Using GPAW with r2SCAN, we change the share of Cl replaced by Br for ZrHfCl8 (P2) until its band gap lies within 0.02 eV of 3.20 eV. All crystal structures had been relaxed with PBE+D3(BJ) before these calculations. Only 0, 25, 50, 75 and 100 % are available as settings for the runs.

A first calculation at 0 % yields 4.00 eV.

The first run used an end setting of the range and its result was too high, so only settings on one side remain. The next is 50 %, which gives 3.27 eV.

The step was in the right direction but fell short. Continuing to 75 % gives 3.21 eV.

The result is close enough to 3.20 eV, and the search ends here.